The maximum gap near the Fermi level of sulfur-doped crystals: a targeted search

The question addressed here is which of 10 sulfur-doped crystals reaches a maximum gap near the Fermi level of 1.31 eV, allowing a deviation of 0.10 eV. Candidates were calculated singly with LDA in VASP.

The change in volume per atom of each candidate is known from earlier calculations and is listed in the table below.

```
candidate  crystal structure                                                                defect  change in volume (%)
RbKIBr                   R3m                                             S-doped, cell of 28 atoms                −0.586
Al5AsP4                  R3m                                             S-doped, cell of 40 atoms                −1.040
Al4AsP3                   Pm                                             S-doped, cell of 32 atoms                −0.106
Si2GeN4               P2_1/m                                             S-doped, cell of 28 atoms                 2.995
AlBAs2                   R3m                                             S-doped, cell of 28 atoms                −1.963
Si5GeN8                   Pm                                             S-doped, cell of 42 atoms                 3.282
ZnCdSe2                 P3m1                                             S-doped, cell of 36 atoms                −0.764
AlSb                wurtzite  S-doped, +2.25% biaxial strain in the (0001) plane, cell of 36 atoms                −1.583
Ga2InAsP2               P3m1                                             S-doped, cell of 24 atoms                 1.192
Al3As2P                I-4m2                                             S-doped, cell of 30 atoms                −0.582
```

Among sulfur-doped crystals, a larger change in volume per atom has in earlier results mostly gone together with a larger maximum gap near the Fermi level, and the search makes use of this. The search begins with S-doped Si2GeN4, which gives 1.70 eV. As the result exceeds the target, the search moves to a smaller change in volume per atom. The next candidate, S-doped Al4AsP3 (−0.106 %), yields 1.53 eV. To lower the result, a candidate with a smaller change in volume per atom is needed. S-doped RbKIBr, at −0.586 %, gives 3.36 eV. The result for S-doped RbKIBr does not follow the expected trend and moves away from the target. The change in volume per atom is therefore only a partial guide, and further candidates are considered. To lower the result, a candidate with a smaller change in volume per atom is needed. S-doped AlSb, at −1.583 %, gives 0.24 eV. Linear estimate from the last two points: target at a change in volume per atom of about −1.241 %. Closest remaining candidate: S-doped Al5AsP4, at −1.040 %. Result: 1.32 eV. The result falls within the tolerance, so this crystal is the one that was looked for, and the search ends after five runs.